The volume per atom of La4Zr3O12 (R-3) is to reach 14.27 Å³ within 0.03 Å³. The biaxial strain in the (10-10) plane needed is found by calculations with PBE in VASP. The available settings are limited to -1.6, -0.8, 0, +0.8 and +1.6 %.

Starting at 0 %, the result is 14.05 Å³. The value so far is too low. Since stretching a crystal usually gives it more volume, the next setting is +1.6 %, which gives 14.33 Å³. The runs at 0 % and +1.6 % bracket the target. Next, +0.8 % between them, giving 14.19 Å³. Search ended without a match. Results for the adjacent settings +0.8 % and +1.6 % enclose 14.27 Å³ but are outside tolerance. +1.6 % comes closest with 14.33 Å³, and a straight line between the two crosses the target near +1.26 %.

Each run above, listed in sequence:

```
strain (%)  volume per atom (Å³)
0                          14.05
1.6                        14.33
0.8                        14.19
```